## Matching a target elastic constant C33 within crystals that contain boron

We screened 12 crystals that contain boron for an elastic constant C33 of 116.88 GPa, within 20.00 GPa, by calculating one candidate at a time with PET-OMAD-S in UPET.

Prior calculations supplied the volume per atom for the candidates, which is tabulated as follows.

| candidate | structure | volume per atom (Å³) |
|---|---|---|
| BPO4 | I-4 | 10.710 |
| InBN2 | P3m1 | 10.466 |
| AlBN2 | P3m1 | 8.219 |
| InBPN | P3m1 | 13.748 |
| Ga3In4BSb8 | P3m1 | 29.881 |
| AlGa2BN4 | P3m1 | 9.810 |
| Al2BAsP2 | I-4m2 | 17.892 |
| GaInBP3 | P3m1 | 18.683 |
| LaB2C2 | P4/mbm | 11.446 |
| B2Te5 | I4/m | 25.446 |
| In2BSb3 | I-4m2 | 28.209 |
| AlB2As3 | I-4m2 | 16.414 |

For crystals that contain boron, earlier results indicated that the elastic constant C33 was mostly lower when the volume per atom was larger. The choice of candidates followed this trend.

We began with BPO4, which gave 153.78 GPa. To lower the result, we selected LaB2C2, whose volume per atom of 11.446 Å³ was larger, and obtained 197.36 GPa. Against the expected tendency, LaB2C2 gave a value further from the target. The volume per atom was therefore not the only factor, and the search went on. To lower the result, we selected InBPN, whose volume per atom of 13.748 Å³ was larger, and obtained 324.97 GPa. Contrary to the guiding tendency, the result for InBPN moved away from the target. Factors other than the volume per atom evidently played a role, and the search continued. As the result was too high, B2Te5 followed, with a larger volume per atom of 25.446 Å³. It gave 115.39 GPa. This crystal was therefore identified as the one sought, and the search ended after four runs.